At which strain along [001] under uniaxial stress does the band gap of AlGaIn4N6 (Cm) come to 0.322 eV, within 0.007 eV? We find out with PBEsol in Quantum ESPRESSO. We restrict the search to the settings we can compute, which are -2, -1, 0, +1 and +2 %.

We begin with 0 %. This gives 0.398 eV. The result lies too high. A single run cannot show the trend. We test -2 % and get 0.464 eV. The linear estimate from the last two runs is about +2.3 %. The nearest setting we can use is +2 %. The result is 0.319 eV. This lies within the tolerance of the target, so the search ends.